# Share of Sb replaced by P needed for a given mean nearest-neighbour distance in GaAlSb2 (Cm)

At what share of Sb replaced by P does the mean nearest-neighbour distance of GaAlSb2 (Cm) come to 2.686 Å, within a tolerance of 0.020 Å? Calculations with SevenNet-0 in SevenNet 0.13.0 are used to find out. For this question the available runs cover 0, 25, 50, 75 and 100 % only.

At 100 %, the starting point, the calculation yields 2.383 Å. The opening run sat at the end of the available range and fell short of the target. Only one direction is left to try, so 75 % follows, with a result of 2.403 Å. Still short of the target after a step in the right direction, the next run goes on to 50 % and gives 2.468 Å.

Since the target has not yet been reached, the search continues in the same direction to 25 %, where the result is 2.532 Å. The last step went the right way but not far enough, so the next run is at 0 %, further on, and gives 2.693 Å. The value is close enough to the target of 2.686 Å, which ends the search after five runs.